Mean nearest-neighbour distance of ZrHfN2 (C2/m) as a function of biaxial strain in the (001) plane

Which biaxial strain in the (001) plane brings the mean nearest-neighbour distance of ZrHfN2 (C2/m) to 2.2457 Å, within 0.0010 Å? PBEsol calculations in VASP are made at several settings to find out. The available settings are limited to -1, -0.5, 0, +0.5 and +1 %.

The first run, at 0 %, gives 2.2361 Å. So far the value was too low. The next setting, +0.5 %, lies on the side indicated by the fact that stretching a crystal usually moves its atoms apart. Its result was 2.2413 Å. A straight line through the last two runs reaches the target at about +0.92 %. The nearest available setting, +1 %, gives 2.2459 Å. With 2.2459 Å at +1 %, the target of 2.2457 Å is met after three runs.